The question is at which biaxial strain in the (111) plane the volume per atom of MgO (rock salt) reaches 9.323 Å³, within 0.020 Å³. Calculations with PBEsol in VASP 6.6.1 answer it. Runs are possible only at the following settings: -1, 0, +1 and +2 %.

The first setting is +2 %. It yields 9.633 Å³.

The last result was too high. It follows from physics that stretching a crystal usually gives it more volume. The search accordingly proceeds to 0 %. The run gives 9.326 Å³.

This lies within the tolerance. The search ends after two runs.